To identify the pressure giving a lattice parameter a of 3.4087 Å (tolerance 0.0200 Å) for NaCNO (R3m), we performed r2SCAN calculations in GPAW 26.7.0 at several settings. Runs are available at 0, 2.5, 5 and 7.5 GPa and at no other settings.

The first run, at 2.5 GPa, gives 3.4509 Å.

Given that pressure usually shortens the lattice parameters, and that the value found so far is too high, the search continues at 5 GPa. The result there is 3.3580 Å.

Between the neighbouring settings 2.5 GPa and 5 GPa the result passes through the target of 3.4087 Å, but neither setting itself comes within the tolerance. The best available result is therefore that for 2.5 GPa, 3.4509 Å. On a linear interpolation, the target corresponds to about 3.6 GPa.